In this example we search among 13 crystals that contain oxygen. The goal is a density of 3.667 g/cm³, within 0.100 g/cm³. We run PBE calculations in Quantum ESPRESSO, one candidate after another. We already know the mean atomic mass of each candidate. They are shown in the table below.

| candidate | structure | mean atomic mass (u) |
|---|---|---|
| NaNbO3 | R3c | 32.8 |
| SrSc2ZrO6 | R32 | 36.5 |
| Ba2HfPbO6 | P4/mmm | 75.6 |
| NaNbO3 | R3m | 32.8 |
| HfMnFe4O8 | F-43m | 41.8 |
| SnSiO4 | P2 | 35.1 |
| Ba2ZrTiO6 | Pmm2 | 51.0 |
| HfSi2O6 | C2 | 36.7 |
| Ti2FeRuO6 | R3 | 34.9 |
| NaLaZrHfO6 | I-4 | 52.8 |
| Y4NbBi2SbO14 | C2/m | 55.1 |
| Mn3MoO8 | P2/m | 32.4 |
| Li2TaSbO6 | P4/m | 41.3 |

For crystals that contain oxygen, a higher mean atomic mass mostly goes with a higher density. Earlier results show this. It helps us pick the next candidate.

Let us begin with HfSi2O6. Its density is 3.796 g/cm³.

The value lies above the target. The next candidate should have a lower mean atomic mass. SnSiO4 has 35.1 u, and it gives 3.687 g/cm³.

This is the crystal we were looking for. The search stops here.